This section describes how I searched 11 crystals of three elements for a volume per atom of 10.088 Å³ (within 0.600 Å³), computing the volume per atom for each candidate in turn with PW91 in SIESTA. Each candidate's mean atomic mass is known in advance, as shown in the table below.

| candidate | structure | mean atomic mass (u) |
|---|---|---|
| Li2InPd | F-43m | 58.78 |
| AlGa3O6 | R3 | 33.21 |
| ZrHfO4 | I4_1/a | 55.62 |
| KSrI3 | P4/mbm | 101.48 |
| Cu2PbO2 | C2/c | 73.26 |
| NbSnS4 | Cmmm | 56.64 |
| VAlO4 | I-4m2 | 23.65 |
| AlInAs2 | P-6m2 | 72.91 |
| Cd5SeS4 | R3m | 76.93 |
| HfTiO4 | P-4m2 | 48.39 |
| Sb3O7F | Cmmm | 45.12 |

For crystals of three elements, earlier calculations show that the volume per atom mostly rises with the mean atomic mass: a higher mean atomic mass usually comes with a larger volume per atom. This guided my choice. For the first candidate, Cd5SeS4, the calculation gives 26.290 Å³. Since the result exceeds the target, the next candidate has a lower mean atomic mass. I took HfTiO4 (48.39 u) and obtained 10.737 Å³. A linear estimate from the last two points gives a mean atomic mass of about 47.20 u, so I chose Sb3O7F, whose mean atomic mass of 45.12 u is the nearest among the remaining candidates. This gives 13.214 Å³. The result of Sb3O7F departs from the expected trend and moves away from the target, so more than the mean atomic mass is involved. The search went on. To bring the result down, I turned to AlGa3O6, which has a lower mean atomic mass of 33.21 u. Its result is 9.793 Å³. The search therefore ends here, with this crystal as the one sought.